At which thickness of a film with (11-20) faces does AlCo (WC type) attain a net spin moment per atom of 0.370 μB within 0.005 μB? I address this question with LDA in SIESTA 5.4.2. The structures used here had been relaxed beforehand with PBEsol, a different method. For this question I was limited to 4.1, 5.4, 6.8 and 8.1 Å.

My first run, at 5.4 Å, gives 0.298 μB. The value so far falls short of the target. To find the right direction, I make a second run at 8.1 Å and find 0.271 μB. Since the last step went the wrong way, I run at 4.1 Å on the other side and find 0.367 μB. This is close enough to 0.370 μB to meet the tolerance, and I stopped there.